At which strain along [11-20] under uniaxial stress does the uniaxial stress of HfTaSi2 (R-3m) come to 0.8 GPa, within a tolerance of 0.2 GPa? To answer this, a series of PBEsol calculations was run in VASP. Calculations are available only at -2, -1, +1 and +2 %, so the answer can be given only in terms of these settings.

At -2 %, the initial run produces -1.7 GPa. It is established that more stretching needs more tensile stress. As the value found up to this point is too low, the search continued at -1 %, where the calculation gave -0.9 GPa. From a straight line through the last two results, the target should be reached at about +1.1 %, and the run at the nearest available setting, +1 %, yields 0.9 GPa. Since this agrees with the target of 0.8 GPa within the tolerance, no further runs are needed.